Identifying a crystal with a given work function among films with (100) faces

Which of 10 films with (100) faces has a work function of 4.109 eV (tolerance 0.040 eV)? Candidates are evaluated sequentially with PBE in GPAW 26.7.0.

For each candidate, the mean nearest-neighbour distance is available from earlier calculations and is given in the table below.

| candidate | crystal structure | film | mean nearest-neighbour distance (Å) |
|---|---|---|---|
| VWSi4(100) | C2/m | 11.8 Å | 2.537 |
| Co2NiSi6(100) | Immm | 5.7 Å | 2.313 |
| Ga3Co(100) | P4_2/mnm | 9.4 Å | 2.383 |
| AlSiSn2(100) | – | 11 Å, Al at the surface | 2.851 |
| SiSn(100) | I-4m2 | 16.1 Å | 2.752 |
| Si2PbC3(100) | Imm2 | 8.2 Å | 1.913 |
| YGe(100) | Cmcm | 8.6 Å | 2.798 |
| CoPdAs(100) | Pnma | 13.0 Å | 2.389 |
| NbGa3(100) | I4/mmm | 3.8 Å | 2.596 |
| InAu3(100) | Pmmn | 4.8 Å | 2.963 |

Previous results for films with (100) faces establish a tendency for the work function to be smaller where the mean nearest-neighbour distance is larger. The search makes use of this. The search starts with Si2PbC3(100): 4.934 eV. The next candidate, VWSi4(100), has a larger mean nearest-neighbour distance of 2.537 Å, chosen because the last result was too high. Its result is 4.326 eV. A straight line through the last two results places the target at a mean nearest-neighbour distance of about 2.760 Å. The closest remaining candidate is SiSn(100) (2.752 Å), which gives 4.136 eV. This is the crystal that was sought, and the search ends.